### Thickness of a film with (11-20) faces needed for a given surface energy in NbMoN2 (P-6m2)

For NbMoN2 (P-6m2), the thickness of a film with (11-20) faces is sought at which the surface energy comes to 2.035 J/m² (within 0.007 J/m²). The runs use PBEsol in GPAW. Only the settings 4.4, 5.9, 7.3 and 8.8 Å are available for runs.

The first run, at 5.9 Å, gives 2.050 J/m².

The result exceeds the target. A second run, at 8.8 Å, shows the direction and gives 1.968 J/m².

The runs at 5.9 Å and 8.8 Å bracket the target. A run at 7.3 Å, between them, gives 2.033 J/m².

The result is close enough to 2.035 J/m², and the search is complete after three runs.